# Searching among crystals of space group I4_1/a for a given band gap

Among 12 crystals of space group I4_1/a, we seek one whose band gap is 0.88 eV, to within 0.20 eV. Each candidate is calculated in turn with LDA, using GPAW 26.7.0. All structures entered the calculations in the form obtained from an earlier relaxation with PBEsol.

The known values of the mean atomic mass for the candidates are given in the following table.

```
candidate  mean atomic mass (u)
ZrHfO4                     55.6
BaMoS4                     60.3
ZrSiO4                     30.6
WPbO4                      75.8
AuReO4                     74.5
BaMoSe4                    91.5
ZrGeO4                     38.0
BaMoO4                     49.5
ZrTiO4                     33.8
LaNbO4                     49.3
LiYF4                      28.6
HfSnSe4                   102.2
```

For crystals of space group I4_1/a, earlier results indicate that the band gap is mostly smaller where the mean atomic mass is higher. The choice of candidate is guided accordingly. Starting with BaMoSe4, we obtain 0.43 eV. The value lies below the target, which points to a crystal with a lower mean atomic mass. For AuReO4, with 74.5 u, the result is 0.80 eV. The result matches the target of 0.88 eV within the tolerance, so this is the crystal we were looking for.